Here the search runs over 11 films that contain selenium, seeking an electron affinity of 2.918 eV within 0.090 eV. We compute one candidate at a time, with HSE06@PBE in GPAW. The crystal structures had been relaxed beforehand with a different method, r2SCAN.

The following table collects the band gap of the candidates, as found in earlier calculations.

\begin{tabular}{lrrr}
\hline
candidate & crystal structure & film & band gap (eV) \\
\hline
Na4SeS(101) & P4/mmm & 11.5 Å & 3.106 \\
ZnCdSe2(11-20) & R3m & 6.2 Å & 2.503 \\
KHgSe(001) & C2/m & 21.7 Å & 1.337 \\
Pb2SeS(100) & P4/nmm & 8.5 Å & 1.699 \\
Mg3Se2S(10-10) & P-3m1 & 13.1 Å & 1.759 \\
Mg4Se3S(11-20) & P-6m2 & 8.9 Å & 3.157 \\
Mg2SeS(100) & Pmmn & 5.6 Å & 1.385 \\
Sr2SeS(110) & P4/mmm & 9.3 Å & 3.484 \\
Pb6Te5Se(10-10) & P-3m1 & 7.8 Å & 1.078 \\
CdSe(10-10) & wurtzite & 11.2 Å & 1.900 \\
Zn3TeSeS(100) & Imm2 & 4.0 Å & 2.822 \\
\hline
\end{tabular}

We choose with a rule drawn from earlier results for films that contain selenium: a larger band gap mostly means a smaller electron affinity.

We start with ZnCdSe2(11-20), whose electron affinity comes out as 3.771 eV. The value exceeds the target, so we turn to a crystal with a larger band gap. For Mg4Se3S(11-20), at 3.157 eV, the result is 2.894 eV. That matches 2.918 eV within the tolerance, so this crystal is the one sought, found after two runs.